Using PET-MAD-S 1.6+D3(BJ) in UPET 0.3.1, candidates from 12 crystals of two elements are calculated one after another to find a Debye temperature of 573 K, within 20 K. Each candidate's volume per atom, known from earlier calculations, appears in the following table.

| candidate | volume per atom (Å³) |
|---|---|
| HfO2 (Pa-3) | 11.365 |
| ZnS (R3m) | 19.296 |
| RuSb2 (Pnnm) | 21.186 |
| GaP (zinc blende) | 19.915 |
| GeC (wurtzite) | 11.809 |
| GaN (wurtzite) | 11.269 |
| RuP2 (Pnnm) | 14.339 |
| Sn3N4 (P31c) | 16.844 |
| HgTe (P3_221) | 31.633 |
| RuAs2 (Pnnm) | 16.644 |
| OsP2 (Pnnm) | 14.463 |
| InS (Pnnm) | 23.860 |

In earlier results for crystals of two elements, the Debye temperature is mostly lower where the volume per atom is larger. This is used to choose the next candidate. A first calculation, for InS, yields a Debye temperature of 236 K. The value lies below the target, so the search turns to a smaller volume per atom and takes GeC, at 11.809 Å³. This gives 719 K. The last two results, joined by a straight line, point to a volume per atom near 15.452 Å³. Next is OsP2, whose volume per atom of 14.463 Å³ is closest, and it gives 573 K. Here the search stops, since this crystal meets the target within the tolerance.